The aim is to find the pressure at which the mean nearest-neighbour distance of TiC (rock salt) reaches 2.144 Å, to within 0.001 Å. This is answered with PBE calculations in CP2K 2026.2. Calculations can be run only at the following settings: 0, 3, 6 and 9 GPa.

At 0 GPa, the starting point, the result is 2.168 Å. The value so far is too high. Since pressure usually brings the atoms closer together, the next setting lies on the side this indicates, and 6 GPa gives 2.152 Å.

A straight line through the last two runs reaches the target at about 9.0 GPa. The nearest available setting is 9 GPa, which gives 2.144 Å. That lies within tolerance of the target of 2.144 Å, and the search stops after three runs.